This search looked for the strain along [1-100] under uniaxial stress at which Al2GaIn2P5 (R3m) had a minimum direct gap of 1.052 eV, within 0.010 eV. All runs used WC in SIESTA. Structural relaxation had been carried out earlier with r2SCAN, and the relaxed structures were used as given. Runs were limited to 0, +1.2, +2.4 and +3.6 %, and the answer was sought among these settings only.

At +2.4 %, the first calculation gave 0.964 eV.
Because the value was too low and one run could not tell the direction, the next run was placed at 0 %. It gave 1.146 eV.
A straight line through the last two runs reached the target at about +1.2 %. The nearest available setting was +1.2 %, which gave 1.058 eV.
The value fell within the tolerance around the target of 1.052 eV, which ended the search.